The question here is at which pressure the lattice parameter c of LaFeO3 (R-3c) comes to 13.571 Å, to within 0.010 Å. Calculations with SevenNet-0 in SevenNet are used to find it. Only the following settings can be computed: 0, 2, 4 and 6 GPa.

At 4 GPa, the first calculation yields 13.425 Å. We know that pressure usually shortens the lattice parameters. With the current value too low, this points to 0 GPa as the next setting, and the run there gives 13.565 Å. Since this falls within the tolerance, the search ends after two runs.